# Finding the pressure that gives InPd2Ge (C222) a set lattice parameter b

For InPd2Ge (C222), we search for the pressure that brings the lattice parameter b to 8.551 Å. A result within 0.004 Å counts as a match. The method is PBEsol, and the program is VASP. Only the following settings are possible for the runs: 0, 2.5, 5, 7.5 and 10 GPa.

At 0 GPa, the first run gives 8.570 Å. It is known that pressure usually shortens the lattice parameters. The current value is too high, so the next setting was 5 GPa. This run gave 8.534 Å. We draw a straight line through the last two results. It meets the target at about 2.6 GPa. So we run at 2.5 GPa, the closest available setting, and get 8.552 Å. This is within the tolerance of the target, so the search ends.